# The effective hole mass of crystals of three elements: looking for a match

Here, 13 crystals of three elements are candidates for an effective hole mass of 1.281 mₑ, with a tolerance of 0.100 mₑ. Their effective hole masses are calculated singly with TPSS, run in VASP 6.6.1, until one fits. Before these calculations, the structures were relaxed with a different method, PBEsol. Previous calculations have established the band gap of all the candidates, which are summarised in the table below.

```
candidate  structure  band gap (eV)
Si4SnC5         P3m1           0.87
ZnCdSe2         P3m1           0.98
MgZn2Se3       I-4m2           1.90
YTaO4           P2/c           4.13
Si2SnN4       P2_1/m           2.30
Cd4Te3Se         R3m           0.60
YPO4          P6_222           5.92
Zr3SnO8          R-3           3.50
Zn3CdO4         Amm2           0.41
Al2SbAs          R3m           0.85
Zn4Te3Se         R3m           0.89
Si14GeSn        Amm2           0.44
NbBiO4        Pmn2_1           2.18
```

Among crystals of three elements, previous calculations indicate that a larger band gap usually goes with a larger effective hole mass. This trend informs which candidate to examine next.

Calculated first, Al2SbAs has an effective hole mass of 0.248 mₑ.

Since the value is too low, the next candidate should have a larger band gap. Si2SnN4, with 2.30 eV, gives 1.293 mₑ.

This is the crystal the search was meant to find, and it took two runs to reach it.